The question was at which biaxial strain in its plane the effective hole mass of CdPbO2 (single layer) comes to 0.619 mₑ, within 0.004 mₑ. I answered it by calculations with PBEsol in VASP. The calculations can only be carried out at -2, -1, 0, +1 and +2 %, so the answer is limited to these settings.

I began at 0 %, which gave 0.577 mₑ.

Since the value was too low and the direction was not yet known, I made a second run at +2 %, obtaining 0.541 mₑ.

Drawing a straight line through the last two results, one arrives at about −2.3 %. The closest setting available is −2 %, and it gave 0.622 mₑ.

With this result the target is met within the tolerance, after three runs.

For completeness, the table below gives every run, in the order in which it was carried out.

```
strain (%)  hole mass (mₑ)
0                    0.577
2                    0.541
−2                   0.622
```